### Which of the crystals of space group Pmn2_1 comes closest to the wanted minimum optical phonon frequency

The search concerns 9 crystals of space group Pmn2_1. The aim is to find one with a minimum optical phonon frequency of 55 cm⁻¹ ± 2 cm⁻¹, calculating the candidates one at a time with LDA in VASP.

Earlier calculations give the mean nearest-neighbour distance for every candidate. The values are as follows.

| candidate | mean nearest-neighbour distance (Å) |
|---|---|
| Al2SbAs | 2.494 |
| InPt2As | 2.558 |
| ScVSi2 | 2.454 |
| IrSbS | 2.440 |
| Ga2AsP | 2.356 |
| PdPtSi2 | 2.415 |
| Al2AsP | 2.377 |
| Al2AsN | 2.022 |
| In2AsP | 2.546 |

Previous results for crystals of space group Pmn2_1 relate the two properties. Those with a larger mean nearest-neighbour distance mostly have a lower minimum optical phonon frequency, and this directs the choice.

The search starts with IrSbS, which gives 95 cm⁻¹. Since the value is too high, the search moves to a larger mean nearest-neighbour distance. InPt2As, with 2.558 Å, gives 56 cm⁻¹. The target was 55 cm⁻¹. This crystal meets it within the tolerance, so the search stops here.